MgCo2O4 (Pmmn): band gap against biaxial strain in the (100) plane

For MgCo2O4 (Pmmn), the band gap depends on the biaxial strain in the (100) plane. This search finds the biaxial strain in the (100) plane that gives a band gap of 1.37 eV, within 0.01 eV. The calculations are done with r2SCAN in VASP 6.6.1. Calculations are restricted to the settings -3.6, -2.4, -1.2 and 0 %.

The search starts at -2.4 %. The result is 1.35 eV.

The result lies below the target. The direction of change is not yet known. The next run, at -3.6 %, gives 1.31 eV.

The value moved further from the target. The setting is changed in the other direction, to -1.2 %. There the value is 1.38 eV.

This value lies within the tolerance. The search is complete after three runs.

Interpolation gives about -1.60 % as the setting for exactly 1.37 eV.